At which pressure does the band gap of Mo4TeSeS6 (Pm) come to 0.66 eV, within 0.03 eV? Calculations with GLLB-SC in GPAW 26.7.0 answer this. Before these calculations, the crystal structures had been relaxed with PBE+D3(BJ). The data set covers 0, 2, 4 and 8 GPa and no intermediate settings.

Starting at 4 GPa gives a value of 0.52 eV. The value is below the target. With only one run, the direction is not yet known, so 2 GPa is tried next and gives 0.67 eV. This is within the tolerance, so the search ends here. The value of 0.66 eV itself would fall at about 2.13 GPa, by interpolation between the runs.